Here the question is at which pressure the mean nearest-neighbour distance of Ti2GePbO6 (P4/mmm) comes to 2.0271 Å (within 0.0030 Å). Calculations with PET-OMAD-S in UPET provide the answer. Runs are available at 0, 5, 10 and 20 GPa and at no other settings.

Our first calculation was done at 0 GPa. It yields 2.0867 Å. The value so far is too high. Since pressure usually brings the atoms closer together, the next run moved to 10 GPa, which gave 2.0531 Å.

From a straight line through the last pair of results, the target should be reached near 17.7 GPa. The nearest setting available to us is 20 GPa, and it yields 2.0259 Å. This meets the target of 2.0271 Å within the tolerance, which concludes the search.